For GeTe (R3m), the question is which share of Ge replaced by Pb brings the density to 7.7 g/cm³, within 0.1 g/cm³. Runs with PBEsol in VASP 6.6.1 settle it. Only a discrete set of settings can be examined here, namely 0, 50, 75 and 100 %.

We begin at 100 % and obtain 8.3 g/cm³.

The first run used a setting at one end of the available range, and its value came out too high. Only the settings on one side of it therefore remain, and the next is 50 %, which gives 7.2 g/cm³.

Drawing a straight line through the last two results, we expect the target at about 73 %. The closest setting we can use is 75 %. It gives 7.7 g/cm³.

That is within the tolerance, and the search stops here.